Zr2NCl (P-6m2): biaxial strain in the (0001) plane required for a given volume per atom

The biaxial strain in the (0001) plane is sought at which Zr2NCl (P-6m2) has a volume per atom of 15.04 Å³ (tolerance 0.06 Å³). Runs are done with PBE in VASP. Only -1.2, 0, +1.2 and +2.4 % are available as settings for the runs.

At 0 %, the first calculation yields 15.21 Å³.

The result so far is too high, and stretching a crystal usually gives it more volume. On that basis the search continues with -1.2 %, which returns 14.92 Å³.

Neither -1.2 % nor 0 % gives a result within tolerance, although the target of 15.04 Å³ lies between them and no setting exists in between. The better of the two is -1.2 %, at 14.92 Å³. A linear estimate places the target at approximately -0.7 %.